## Tuning the mean nearest-neighbour distance of TaC (rock salt) by share of Ta replaced by Hf

The mean nearest-neighbour distance of TaC (rock salt) should reach 2.2355 Å within 0.0040 Å. The share of Ta replaced by Hf is varied to find the point. Method: PBE, program: ABINIT. Calculations can be done for 0, 25, 50, 75 and 100 % and for no other settings.

The search starts at 50 %, which gives 2.2728 Å. Above target. With one point the trend is unknown, so 100 % is tried next. Result: 2.3264 Å. The last two points on a straight line give about 15 % for the target. The run goes to 25 %, the nearest option, and gives 2.2563 Å. By a straight line through the last two results, the target lies near 3 %. 0 % is the closest setting available. It yields 2.2380 Å. The target was 2.2355 Å. This result is within the tolerance. No further runs are needed.